In this part I wanted to find out at which biaxial strain in the (0001) plane the mean nearest-neighbour distance of ScVAs2 (R-3m) reaches 2.5950 Å, within 0.0020 Å. To answer this I ran calculations with PET-OMat-S in UPET 0.3.1. The settings available to me were -1.6, -0.8, 0, +0.8 and +1.6 %, and no others.

I started at 0 % and got 2.5905 Å. The value so far was too low. Since stretching a crystal usually moves its atoms apart, I moved to +1.6 %, which gave 2.6061 Å.

A linear estimate from the last two runs put the target at about +0.46 %. I could not use that value exactly, so I ran +0.8 % instead and obtained 2.5983 Å. My search ended without a suitable setting. The target of 2.5950 Å falls between the results of 0 % and +0.8 %, and since these are neighbours, there is nothing in between to try. The closest result is 2.5983 Å, for +0.8 %. Interpolating linearly, I would expect the target at about +0.46 %.